This search looks for the pressure that gives HgS (P3_221) a lattice parameter a of 4.074 Å ± 0.004 Å. The runs are made with rev-vdW-DF2 in VASP 6.6.1. Runs are possible only at 0.5, 1, 1.5 and 2 GPa.

A first calculation at 1 GPa yields 4.122 Å. So far the value is too high. It is known that pressure usually shortens the lattice parameters. This points to 1.5 GPa as the next setting. The result is 4.097 Å.

A linear estimate from the last two runs puts the target at about 1.96 GPa. The closest setting on offer is 2 GPa. It gives 4.075 Å. The result is close enough to the target. No further runs are needed.